Candidates from a set of 11 crystals that contain selenium are calculated one at a time with PET-OMat-S+D3(BJ) in UPET, until one shows a mean nearest-neighbour distance of 2.6093 Å within 0.0100 Å.

For every candidate, the mean atomic mass is already known and appears in the following table.

| candidate | structure | mean atomic mass (u) |
|---|---|---|
| ZrHf3Se8 | C2/m | 104.9 |
| ZrSeS | C2/m | 67.4 |
| Zn4BeCdHg2Te4Se4 | Fmm2 | 100.7 |
| Zn2SeS | Pmc2_1 | 60.4 |
| Ga7InTe3Se5 | P3m1 | 86.3 |
| Bi2Sb2Te3SeS2 | Cm | 118.7 |
| Hf2Se3S | C2/m | 104.3 |
| Sb4Se3S3 | P2/m | 82.0 |
| BiSbSe3 | Pnma | 113.5 |
| Hf2Se3S | P3m1 | 104.3 |
| Ga3InTeSe3 | P3m1 | 86.1 |

The choice follows a trend from earlier results for crystals that contain selenium: those with a higher mean atomic mass mostly show a larger mean nearest-neighbour distance.

A first calculation for Ga3InTeSe3 gives 2.5489 Å. This is too low, so we turn to a crystal with a higher mean atomic mass: Zn4BeCdHg2Te4Se4, with 100.7 u, gives 2.4840 Å. The result for Zn4BeCdHg2Te4Se4 moves away from the target, against the rule of thumb, so mean atomic mass alone does not determine the outcome. We continue the search. To bring the value up, we select BiSbSe3, whose mean atomic mass of 113.5 u is higher, and obtain 2.7445 Å. A linear estimate from the last two points suggests a mean atomic mass near 106.9 u. The closest remaining candidate is ZrHf3Se8, at 104.9 u, giving 2.6695 Å. The value exceeds the target, and we choose Hf2Se3S (C2/m), whose mean atomic mass is lower at 104.3 u. It gives 2.6096 Å. This crystal meets the requirement, and no further candidates need checking.